### Finding the share of W replaced by Mo that gives WO3 (P4/ncc) the lattice parameter c we want

The question was at which share of W replaced by Mo the lattice parameter c of WO3 (P4/ncc) reaches 7.92 Å, within 0.01 Å. I answered it with PBEsol calculations in the unnamed plane-wave code. Only 0, 25, 50, 75 and 100 % are available as settings for these runs.

The first run, at 50 %, gave 7.98 Å. Too high, but with only one run I couldn't tell which way to move. A second run at 100 % gave 8.12 Å. The last two runs, joined by a straight line, point to roughly 29 %. I used 25 %, the closest available, and it gave 7.92 Å. That was close enough, so the search ended after three runs.